Here the question is at which share of Te replaced by S the mean nearest-neighbour distance of Sb2Te3 (single layer) comes to 2.9179 Å (within 0.0200 Å). Calculations with PBE in VASP provide the answer. Runs are available at 0, 16.7, 41.7, 75 and 100 % and at no other settings.

At 16.7 %, the starting point, the result is 2.8292 Å. The result is below the target, but from one run the direction to take is unclear. A run at 75 % gives 2.5860 Å.

That step moved away from the target, so we turned around and tried 0 %, which yields 2.9264 Å. That result lies within the tolerance, and no further runs were needed. The search took three runs in total. An interpolation between the runs places a value of exactly 2.9179 Å at roughly 1.5 %.